## Dependence of the band gap of AlCu2BS4 (I-4) on biaxial strain in the (001) plane

The aim is to find the biaxial strain in the (001) plane at which AlCu2BS4 (I-4) has a band gap of 1.85 eV within 0.01 eV, using optB86b-vdW calculations in VASP. The structures had been relaxed with HSE06 before these calculations. Runs are available only at -0.8, 0, +0.8 and +1.6 %.

The first run, at 0 %, gives 1.94 eV. Above target. A second point at -0.8 % is needed to see the direction and gives 1.99 eV. From the last two runs, a straight line places the target at roughly +1.44 %, so the nearest available setting, +1.6 %, is run next and gives 1.85 eV. This is within the tolerance, and the search ends.